### How the share of Sc replaced by Al sets the lattice parameter c of Sc5InN6 (C2/m)

We want to find the share of Sc replaced by Al at which the lattice parameter c of Sc5InN6 (C2/m) reaches 5.39 Å, within 0.02 Å. To answer this, we run PBE calculations in VASP 6.6.1. We are restricted here to a fixed set of settings, namely 0, 20, 60, 80 and 100 %.

At 100 %, the first calculation yields 5.15 Å. Since the first run sat at an extreme setting and gave too low a value, only one direction is left to search. The next run used 80 %. It gave 5.27 Å. By a linear estimate through the last two runs, the target lies near 60 %. The run at 60 %, the nearest available setting, gives 5.40 Å. So 60 % is the answer, with a value of 5.40 Å. We needed three runs to reach it.

Let us collect the runs from this section in one table, keeping the order in which they were done.

```
share replaced (%)  c (Å)
100                  5.15
80                   5.27
60                   5.40
```